## Finding a target formation energy among crystals that contain potassium

One candidate at a time, the formation energy of 15 crystals that contain potassium is calculated with PBEsol in Quantum ESPRESSO until one comes to -1.2445 eV/atom, within 0.0700 eV/atom.

Candidates and their mean nearest-neighbour distance, from prior calculations:

\begin{tabular}{lrr}
\hline
candidate & structure & mean nearest-neighbour distance (Å) \\
\hline
K2HgO2 & I4/mmm & 2.225 \\
KNa3O2 & Pn-3m & 2.509 \\
RbKTc2O8 & I-4 & 1.907 \\
CsKGeF6 & P3m1 & 2.053 \\
KNaTe & P4/nmm & 3.237 \\
K2NaLiTa4O12 & Amm2 & 2.063 \\
KInS2 & R-3m & 2.772 \\
KY2AgO4 & C2/m & 2.347 \\
KTiO3 & P4mm & 2.012 \\
K2CuBr4 & P4/mmm & 2.673 \\
K2MgCl4 & I4/mmm & 2.632 \\
CsK3Ag4F12 & P422 & 2.324 \\
K2SnCl6 & P4/mnc & 2.624 \\
KHf2AlO6 & P4/mmm & 2.149 \\
KNaAgI3 & Pmm2 & 3.025 \\
\hline
\end{tabular}

The choice follows a trend seen in earlier results for crystals that contain potassium: where the mean nearest-neighbour distance is larger, the formation energy is mostly higher.

The first candidate is KNaAgI3, with a calculated formation energy of -1.0792 eV/atom. The value is above the target, so KInS2 comes next. Its mean nearest-neighbour distance, 2.772 Å, is smaller, and its result is -0.9495 eV/atom. KInS2 does not follow the rule of thumb: its result moved away from the target. Other factors besides mean nearest-neighbour distance play a part. To bring the value down, K2SnCl6 is taken next, with a smaller mean nearest-neighbour distance of 2.624 Å. It gives -1.5322 eV/atom. Joining the last two results by a straight line, the target corresponds to a mean nearest-neighbour distance near 2.697 Å. Next is K2CuBr4, at 2.673 Å, giving -1.2442 eV/atom. It matches the target of -1.2445 eV/atom. Search complete after four runs.